The question is which of 12 single layers has an electron affinity of 5.270 eV, within 0.060 eV. The electron affinity is calculated with MS2 in VASP 6.6.1, one candidate at a time. The crystal structures were relaxed with PBE+D3(BJ) before these calculations. For reference, the table gives the band gap of all candidates. The numbers are from earlier calculations.

```
candidate  band gap (eV)
MoS2               1.804
MoSe2              1.586
PtO2               2.017
GeSn2Se6           0.721
ZnPbSe2            1.649
BiSbTe2Se          0.793
PtSnS4             1.584
SnSe2              1.043
CdPbI4             2.553
WS2                1.980
MgHgI4             2.245
WMoSe2S2           1.606
```

Among single layers, a larger band gap usually goes with a smaller electron affinity. The search uses this to pick the next candidate. First, MgHgI4 is calculated. It gives 4.149 eV. The value falls short of the target. The search moves to a smaller band gap. BiSbTe2Se has 0.793 eV and gives 4.367 eV. This is too low. So a crystal with a smaller band gap is next: GeSn2Se6, with 0.721 eV. It gives 5.300 eV. This crystal meets the target. No further candidates were checked.